In this part we want to find the strain along [110] under uniaxial stress at which the volume per atom of CdS (zinc blende) reaches 26.38 Å³, within 0.01 Å³. To answer this we ran calculations with PET-OMat-S in UPET. Our choice was restricted to the settings we could actually run, which were 0, +1, +2 and +3 %.

The first run, at 0 %, gives 26.15 Å³. Our current value is too low. From physics we expect that stretching a crystal usually gives it more volume. Following that, we chose +2 %, and it gave 26.30 Å³. A linear estimate based on the last two runs gives about +3.1 %. We ran +3 %, as close to that as possible, and obtained 26.38 Å³. We stopped here, since this result is within the tolerance. In total the search took three runs.

Below is a table of all the runs mentioned above, kept in the order in which they were run.

```
strain (%),volume per atom (Å³)
0,26.15
2,26.30
3,26.38
```